The aim is to find the biaxial strain in the (111) plane at which the mean nearest-neighbour distance of ZnO (zinc blende) equals 1.9467 Å to within 0.0010 Å. Calculations were performed with Tersoff in LAMMPS. Within this data set, the setting takes the values -3, -2, -1 and 0 % only.

At −1 %, the first calculation yields 1.9623 Å. The value obtained so far is too high, and stretching a crystal usually moves its atoms apart. The search therefore moved to −3 %, where the result is 1.9465 Å. This is within the tolerance, and the search ends after two runs. Interpolation between the runs places exactly 1.9467 Å at about −2.97 %.